Selecting from crystals of two elements by maximum zone-centre phonon frequency without LO shift

The task is to find, among 9 crystals of two elements, a crystal with a maximum zone-centre phonon frequency without LO shift of 503.4 cm⁻¹ within 9.0 cm⁻¹. We use PBEsol in SIESTA and treat the candidates one by one.

For each candidate, the volume per atom is already known from previous calculations. The table collects these values.

| candidate | volume per atom (Å³) |
|---|---|
| LiAg2 (P-3m1) | 16.01 |
| NbAu3 (P4/mmm) | 17.16 |
| Li3Ga (Fm-3m) | 15.73 |
| CuMo (P4/nmm) | 13.66 |
| YAs (rock salt) | 23.91 |
| TiAu2 (I4/mmm) | 16.41 |
| YSb (rock salt) | 28.68 |
| ZrN (rock salt) | 11.86 |
| YP (rock salt) | 22.04 |

The choice of the next candidate follows a trend seen in earlier results for crystals of two elements: a larger volume per atom mostly comes with a lower maximum zone-centre phonon frequency without LO shift.

The search starts with TiAu2. Its maximum zone-centre phonon frequency without LO shift is 223.1 cm⁻¹. We are below the target and move to CuMo, whose volume per atom of 13.66 Å³ is smaller. This gives 283.9 cm⁻¹. The value lies below the target. We therefore choose ZrN, with a smaller volume per atom of 11.86 Å³, and obtain 497.6 cm⁻¹. The crystal therefore satisfies the condition, and the search stops here.